This search goes through 14 films with (11-20) faces to find one with an ionisation energy of 5.061 eV, within 0.200 eV. Candidates are calculated one by one with PBE0@PBE, using GPAW. Before these calculations, the structures had been relaxed with PBEsol, which is a different method. The table below lists the band gap for each candidate. These values come from earlier calculations.

| candidate | crystal structure | film | band gap (eV) |
|---|---|---|---|
| GeTe(11-20) | R3m | 6.2 Å | 1.357 |
| CdS(11-20) | wurtzite | 8.3 Å | 3.526 |
| ZrSiC2(11-20) | P6_3mc | 8.2 Å | 2.332 |
| In2AsP(11-20) | R3m | 8.5 Å | 2.314 |
| Mg2Zn2SeS3(11-20) | P3m1 | 5.9 Å | 4.480 |
| MgGeSe3(11-20) | R3c | 6.6 Å | 2.894 |
| AlTlAsP(11-20) | P3m1 | 8.2 Å | 2.409 |
| LiNbO3(11-20) | R3c | 7.7 Å | 5.460 |
| Sr2SO(11-20) | R-3m | 7.8 Å | 3.955 |
| RbBa2PCl2(11-20) | P-6m2 | 6.7 Å | 1.703 |
| AlP(11-20) | wurtzite | 9.7 Å | 3.255 |
| Al2B3SbN6(11-20) | – | 9 Å, Sb at the surface | 4.965 |
| Li2TaNbO6(11-20) | R-3 | 5.2 Å | 6.056 |
| SnPbSeS(11-20) | R3m | 6.3 Å | 1.264 |

The choice is guided by earlier results for films with (11-20) faces. In these, the crystals with a larger band gap mostly also have a higher ionisation energy. The first calculation is for CdS(11-20) and gives 7.159 eV. To lower the result, we choose a smaller band gap. The candidate GeTe(11-20) (1.357 eV) gives 5.282 eV. Too high. Following the rule of thumb, we pick SnPbSeS(11-20), with a smaller band gap of 1.264 eV. The result is 4.799 eV. The search ends here without a match. From the results so far and the rule that guided the search, the wanted crystal should have a band gap between 1.264 eV and 1.357 eV. None of the untried candidates falls in that range. The closest result was that of GeTe(11-20), at 5.282 eV.